At what pressure does the lattice parameter a of Y (hcp) reach 3.5985 Å, within 0.0100 Å? This is determined by calculations with PBE in VASP 6.6.1. Only the settings 0, 2, 4 and 8 GPa are available for runs.

A first run is made at 0 GPa. It gives 3.6531 Å.
It is known that pressure usually shortens the lattice parameters. With the current value too high, this points to 2 GPa as the next setting, which gives 3.5955 Å.
This agrees with the target of 3.5985 Å within the tolerance. The search stops.
By interpolation between the runs, the exact value of 3.5985 Å corresponds to about 1.90 GPa.